Calculations with PBEsol in VASP 6.6.1 locate the strain along [100] under uniaxial stress that brings the minimum direct gap of Ga5As3P2 (Cm) to 0.933 eV, within 0.020 eV. Results are available solely for 0, +1.5, +3 and +4.5 %.

At +3 % the result is 0.674 eV.

As the value is too low and the trend unknown, a second run at +4.5 % yields 0.531 eV.

A linear estimate places the target at about +0.3 %. The run at the nearest setting, 0 %, yields 0.929 eV.

The target is reached at 0 %, with 0.929 eV, after three runs.

All runs are summarized below in the order in which they were carried out.

```
strain (%)  minimum direct gap (eV)
3                             0.674
4.5                           0.531
0                             0.929
```